To identify which of 16 crystals that contain selenium reaches a band gap of 1.79 eV within 0.10 eV, the band gap is calculated candidate by candidate with r2SCAN0 as implemented in VASP. The geometries used here had been obtained beforehand by relaxation with PBE. The mean atomic mass is already known for each candidate and is listed in the following table.

```json
[
  {"candidate": "Zn7Te5Se2", "structure": "R3m", "mean atomic mass (u)": 89.54},
  {"candidate": "Sc2GeSe4", "structure": "I-4m2", "mean atomic mass (u)": 68.35},
  {"candidate": "Al2Ga2Se3S3", "structure": "P1", "mean atomic mass (u)": 52.65},
  {"candidate": "CdHg3Te2Se2", "structure": "Cmm2", "mean atomic mass (u)": 140.92},
  {"candidate": "Sc2GeSe2S2", "structure": "Imm2", "mean atomic mass (u)": 54.94},
  {"candidate": "Rb5AgSe3", "structure": "P-62m", "mean atomic mass (u)": 85.79},
  {"candidate": "ZnPb3Se4", "structure": "R-3m", "mean atomic mass (u)": 125.36},
  {"candidate": "HgPbSe2", "structure": "P3m1", "mean atomic mass (u)": 141.43},
  {"candidate": "Rb5AuSe3", "structure": "P-62m", "mean atomic mass (u)": 95.69},
  {"candidate": "La4ZnHgSe8", "structure": "I-4", "mean atomic mass (u)": 103.81},
  {"candidate": "ScBiSb2Te3Se3", "structure": "Pm", "mean atomic mass (u)": 111.72},
  {"candidate": "Be2SeS", "structure": "P-4m2", "mean atomic mass (u)": 32.26},
  {"candidate": "Sr2SeS", "structure": "P4/mmm", "mean atomic mass (u)": 71.57},
  {"candidate": "Pb8Te3Se4S", "structure": "P3m1", "mean atomic mass (u)": 149.27},
  {"candidate": "Bi2Sb2Te3Se3", "structure": "Pm", "mean atomic mass (u)": 128.12},
  {"candidate": "Na2NiH4Se2O10", "structure": "P-1", "mean atomic mass (u)": 22.45}
]
```

In earlier results for crystals that contain selenium, crystals with a higher mean atomic mass were mostly found to have a smaller band gap, and this was taken into account in choosing the next candidate.

A value of 4.23 eV is found for the first candidate, Sr2SeS. To lower the result, a crystal with a higher mean atomic mass is selected: HgPbSe2 (141.43 u). Its calculation yields 1.73 eV. This crystal meets the target within the tolerance and is thus the one being looked for.